This section searches 9 crystals of 5 elements for one with a maximum zone-centre phonon frequency without LO shift of 311 cm⁻¹, to within 20 cm⁻¹. Candidates are calculated one at a time with PET-OMat-S in UPET. The following table collects the volume per atom of every candidate, taken from earlier calculations.

```
candidate      structure  volume per atom (Å³)
LiCdAgSiSe4          I-4                 25.46
Sn6Pb2Te2Se5S         Pm                 29.97
Zn2Be2Te2SeS        P3m1                 22.54
Mg3Zn3TeSe3S2       P31m                 25.01
ZrTaNbVC4            R3m                 11.14
InCdAgSiSe4          I-4                 29.59
KEuHfMoO6          F-43m                 13.45
NaGaHg2Se3S           Cm                 28.26
MnAl5Co2AuPt          Pm                 13.45
```

Earlier results for crystals of 5 elements indicate that a larger volume per atom mostly goes together with a lower maximum zone-centre phonon frequency without LO shift. The choice of candidates was based on this. For KEuHfMoO6, the first candidate, the maximum zone-centre phonon frequency without LO shift is 728 cm⁻¹. The value exceeds the target, and the search therefore moves to a larger volume per atom. For Sn6Pb2Te2Se5S, with a volume per atom of 29.97 Å³, the result is 233 cm⁻¹. A straight line through the last two results puts the target at a volume per atom of about 27.37 Å³. Of the remaining candidates, NaGaHg2Se3S comes nearest, with 28.26 Å³, and it gives 312 cm⁻¹. This value meets the target within the tolerance, so this crystal is the one being looked for.